### Screening crystals that contain oxygen for a chosen value of band gap

Among 14 crystals that contain oxygen, we look for one whose band gap is 3.457 eV, allowing 0.100 eV. Each candidate's band gap is calculated in turn using LDA in ABINIT 10.8.3. The crystal structures had been relaxed beforehand with a different method, r2SCAN. The following list gives the known mean atomic mass for all candidates.

```
candidate	structure	mean atomic mass (u)
BaSnO3	R-3	60.81
Ge3SnO8	P2	38.72
Mg3ZnO4	P-43m	25.29
ZrO2	P4_2/mnm	41.07
Y3ScO6	Cmc2_1	40.77
HfSiO4	P-4m2	45.10
MgZnCd2O4	Pm	47.31
Cd2BiSbO6	R3	65.16
Li3BrO	Pm-3m	23.34
SrPbO2	P4/mmm	81.70
BaZr2PbO6	Cm	62.30
ScNb2GaO8	C222	35.71
SrPbO3	cubic perovskite	68.56
HfSnO4	P-4m2	60.20
```

To decide which candidate to try, we rely on earlier results for crystals that contain oxygen, in which those with a higher mean atomic mass mostly have a smaller band gap.

1. For the first candidate, Y3ScO6, the calculation gives 3.717 eV.
2. That is too high, so the next candidate should have a higher mean atomic mass: HfSiO4, with 45.10 u, which gives 2.418 eV.
3. A linear estimate based on the last two results gives a mean atomic mass of about 41.64 u, and ZrO2, with 41.07 u, is closest among the remaining candidates. Its result is 3.506 eV.

This is the crystal we were looking for, so the search ends here after three runs.